### Finding the share of Ag replaced by Pd that gives CoAg (R-3m) a chosen net spin moment per atom

This section searches for the share of Ag replaced by Pd that gives CoAg (R-3m) a net spin moment per atom of 0.98 μB, within 0.01 μB, using PBEsol in VASP 6.6.1. The workflow can run calculations only at 0, 25, 50, 75 and 100 %.

At 50 %, the first calculation gives 0.95 μB. The result lies below the target. A second run at 0 % is needed to find the direction, and it gives 0.82 μB. The last step went the wrong way, so the next run is at 75 %, on the other side. It gives 0.98 μB. The result is within the tolerance, which ends the search.